Density of RbAsO2 (Pbcm) as a function of share of Rb replaced by Cs

For RbAsO2 (Pbcm), we look for the share of Rb replaced by Cs at which the density equals 4.237 g/cm³ within a tolerance of 0.010 g/cm³. The answer is found by running MACE-MPA-0+D3(BJ) calculations in MACE 0.3.16 at several settings. The settings available for runs are 0, 25, 50, 75 and 100 %, and each run uses exactly one of them.

The search begins at 100 %, where the result is 4.352 g/cm³.
The search began at one end of the settings, where the result turned out too high. Only one direction was left open after that, and the following run, at 50 %, gave 4.231 g/cm³.
As this lies within the tolerance of the target, the search ended at this point.